**Determination of the share of Y replaced by Sc that yields a prescribed density in YCu (CsCl type)**

The aim is a density of 5.20 g/cm³ for YCu (CsCl type), with a tolerance of 0.04 g/cm³. The required share of Y replaced by Sc is located by a series of PBE calculations in the unnamed code. The settings considered here are restricted to 0, 25, 50, 75 and 100 %.

A first calculation at 25 % gives 5.82 g/cm³. As the value lies above the target and one run alone does not indicate the trend, 50 % is tried next, giving 5.63 g/cm³. Since the target was approached but not reached, the setting is moved further, to 75 %, resulting in 5.43 g/cm³. The previous step fell short in the right direction. The next run is therefore made at 100 %, giving 5.21 g/cm³. This lies within the tolerance, and the search was concluded after four runs.